For Mo4Se7S (Pm), the biaxial strain in the (001) plane is changed until the mean nearest-neighbour distance comes to 2.480 Å, within 0.002 Å. Method: PBE+D3(BJ). Program: VASP 6.6.1. Runs are available only at -3, -1.5, 0, +1.5 and +3 %.

The search starts at +1.5 %. The result is 2.504 Å. Current value: too high. It is known that stretching a crystal usually moves its atoms apart. That points to 0 %, which gives 2.495 Å. A straight line through the last two runs reaches the target at about -2.5 %. The nearest setting available is -3 %. It gives 2.477 Å. The results at -3 % and 0 % bracket the target. The next run is at -1.5 %, which lies between. Result: 2.485 Å. No setting meets the target. The target of 2.480 Å lies between the results for -3 % and -1.5 %, but neither is within the tolerance. The closest is -3 %, with 2.477 Å. A straight line between the two results reaches 2.480 Å at about -2.4 %.